Using the biaxial strain in the (0001) plane to reach a given lattice thermal conductivity at 300 K for ZnS (P6_3mc)

Using UPET 0.3.1 with PET-OMat-S, we search for the biaxial strain in the (0001) plane at which the lattice thermal conductivity at 300 K of ZnS (P6_3mc) equals 22.2 W/(m K) within 0.7 W/(m K). The set of available settings is limited to 0, +1.2, +2.4 and +3.6 %.

Starting at +3.6 %, we obtain 13.6 W/(m K).

At the extreme setting the value is too low. With no setting further out to try, the search has to continue on the opposite side, and +1.2 % is the next candidate. Its result is 22.4 W/(m K).

That is within the tolerance, so the search finishes after two runs.